Search over pressure for a chosen density of Ti2C (Fd-3m)

The aim was to find the pressure at which the density of Ti2C (Fd-3m) reached 4.63 g/cm³, within 0.01 g/cm³. This was determined by calculations with PBEsol in the unnamed plane-wave code. The runs were restricted to the following settings: -1, 0, 0.3, 0.7, 1.5, 3, 5, 7.5 and 10 GPa.

The search began at 0 GPa, where the calculation gave 4.58 g/cm³. The value so far was too low. Since pressure raises the density, the next run used 1.5 GPa, which gave 4.63 g/cm³. This was within the tolerance, and the search ended.